## Setting the density of VP2O7 (P2_1) by biaxial strain in the (100) plane

Using the unnamed code at the PBE level, we searched for the biaxial strain in the (100) plane giving VP2O7 (P2_1) a density of 2.737 g/cm³, within 0.010 g/cm³. Calculations can only be run at the following settings: -2.4, -1.2, 0, +1.2 and +2.4 %.

At 0 % the result is 2.847 g/cm³. The current value is too high. As stretching a crystal usually lowers its density, +1.2 % is the sensible next step, and it gives 2.796 g/cm³. A straight line through the last two runs reaches the target at about +2.6 %. The nearest available setting is +2.4 %, which gives 2.742 g/cm³. That falls within the tolerance, which ends the search after three runs.